# Matching a transverse speed of sound specification within crystals of space group Cmc2_1 that contain oxygen

This memo reports a search among 12 crystals of space group Cmc2_1 that contain oxygen for one with a transverse speed of sound of 2.130 km/s, to within 0.100 km/s. Candidates are calculated one after another with MACE-MPA-0 using MACE 0.3.16.

Already available for all candidates is the mean atomic mass, shown below.

```
candidate  mean atomic mass (u)
Si3N2O3                   20.03
Sc2SiO5                   24.75
Sc2ZrO5                   32.64
MgZnCd2O4                 47.31
MgHg2O3                   78.91
Sc2NbO5                   32.85
Ti2N2O                    27.95
Ga4CO4                    39.43
Sc2HfO5                   43.55
La2ZrTiO7                 48.08
Zn3TeO2                   59.29
Mg3Ge2O7                  27.51
```

Among crystals of space group Cmc2_1 that contain oxygen, a higher mean atomic mass has mostly gone with a lower transverse speed of sound in earlier results, and the search uses this as a guide.

Run 1: Sc2SiO5, with 4.535 km/s.

That is too high, so a crystal with a higher mean atomic mass is next: Zn3TeO2, with a mean atomic mass of 59.29 u. It gives 2.123 km/s.

The crystal meets the requirement, so no further candidates are checked. Total: two runs.